Using the unnamed code and PBEsol, we sought the biaxial strain in the (10-10) plane at which the volume per atom of Ti5Al2C3 (R-3m) comes to 13.021 Å³, with a tolerance of 0.020 Å³. Runs are available only at -1, -0.5, 0, +0.5 and +1 %.

The first run, at -1 %, gives 12.707 Å³.

The value so far is too low. Since stretching a crystal usually gives it more volume, the next setting is -0.5 %, which gives 12.808 Å³.

A linear estimate from the last two runs puts the target at about +0.55 %, so we run the closest setting, +0.5 %, and get 13.011 Å³.

The target, 13.021 Å³, is met within tolerance, and the search ends.

All runs, in the order made:

| strain (%) | volume per atom (Å³) |
|---|---|
| -1 | 12.707 |
| -0.5 | 12.808 |
| 0.5 | 13.011 |